# Searching among crystals of space group I-4 for a given band gap

Which of 12 crystals of space group I-4 has a band gap of 1.13 eV, within 0.20 eV? The band gap is calculated with PBE+D3(BJ) in CP2K, one candidate at a time. The mean nearest-neighbour distance of the candidates, taken from earlier calculations, is listed below.

| candidate | mean nearest-neighbour distance (Å) |
|---|---|
| GaCu2BSe4 | 2.21 |
| CsP4F13 | 1.76 |
| BAsO4 | 1.52 |
| AlGaIn2Sb4 | 2.71 |
| Li2GePbTe4 | 2.72 |
| GaInAg2S4 | 2.38 |
| Li2GePbSe4 | 2.51 |
| GaPO4 | 1.60 |
| Ag2HgGeS4 | 2.36 |
| CsSb4F13 | 2.12 |
| In5As4P | 2.61 |
| In4SbAs2P | 2.64 |

Among crystals of space group I-4, a larger mean nearest-neighbour distance mostly goes with lower values of band gap, according to earlier results. The search uses this.

The first candidate is GaInAg2S4, with a band gap of 0.65 eV.

Too low. Moving to a smaller mean nearest-neighbour distance, the next candidate is GaCu2BSe4 (2.21 Å), which yields 0.86 eV.

A linear estimate from the last two results points to a mean nearest-neighbour distance of about 1.99 Å. The nearest remaining candidate is CsSb4F13, at 2.12 Å, which gives 4.43 eV.

After three runs, the search ends without a match. The mean nearest-neighbour distance sought lies between 2.12 Å and 2.21 Å, and none of the remaining candidates has a value there. The nearest was GaCu2BSe4's, at 0.86 eV.